Our question is this: which thickness of a film with (11-20) faces brings the work function of TiMoN2 (P-6m2) to 3.925 eV, to within 0.010 eV? To find out, we run calculations with r2SCAN+rVV10 in VASP 6.6.1. The crystal structures themselves come from an earlier relaxation with PBE, a separate method. The available settings are 4.3, 5.7, 7.2 and 8.6 Å, and runs can only be done at these values.

We start at 8.6 Å and get 4.211 eV.

Here is what we know so far: the first run used the end of the range, and its value is too high. The remaining settings all lie on one side of it. Trying 7.2 Å next, we get 4.207 eV.

That was the right direction, but we are still short of the target. Going on to 4.3 Å gives 3.931 eV.

That is close enough to the target of 3.925 eV, so the search stops here after three runs.